### Search over biaxial strain in the (100) plane for a chosen volume per atom of Ge2TeS (Cm)

The question here is which biaxial strain in the (100) plane brings the volume per atom of Ge2TeS (Cm) to 23.101 Å³, within 0.020 Å³. I ran PBEsol in Quantum ESPRESSO to find it. The available runs cover 0, +0.5, +1 and +1.5 % and nothing in between.

My first calculation is at +0.5 %. It gives 22.898 Å³. At this point the value was too low, and it is known that stretching a crystal usually gives it more volume. Following that, I tried +1 %, which gave 23.002 Å³. From a straight line through the last two runs I expect the target near +1.48 %, so I go to +1.5 %, the closest available. The result is 23.096 Å³. So the answer is +1.5 %, where the value is 23.096 Å³, close enough to 23.101 Å³. I needed three runs.